To establish the number of layers that gives GeSe (Pnma) a minimum direct gap of 1.43 eV (tolerance 0.01 eV), a series of HSE06@PBE calculations was performed with GPAW. Prior to these calculations, all structures were relaxed with rev-vdW-DF2. Runs are available at 1, 2, 3 and 4 layers and at no other settings.

An initial calculation at 1 layer returned 1.61 eV. An extreme setting was used for the first run, and its value exceeded the target. The remaining candidates therefore all lay to one side of it. Moving to 2 layers gave 1.50 eV. The value moved towards the target without reaching it. A further calculation at 3 layers returned 1.43 eV. With this value inside the tolerance, the search was concluded.